### Adjusting the biaxial strain in the (001) plane to reach a set in-plane stress in ZrV2 (cubic Laves)

The biaxial strain in the (001) plane at which the in-plane stress of ZrV2 (cubic Laves) attains -3.140 GPa, within 0.300 GPa, was located by means of MACE-MPA-0 calculations in MACE. Runs are available at -2.4, -1.2, +1.2 and +2.4 % and at no other settings.

The first calculation, at +1.2 %, gave 1.047 GPa. The value obtained so far was too high. Since more stretching needs more tensile stress, the next run used -2.4 %, which gave -3.131 GPa. The result is within the tolerance, and no further runs were needed. In total the search took two runs.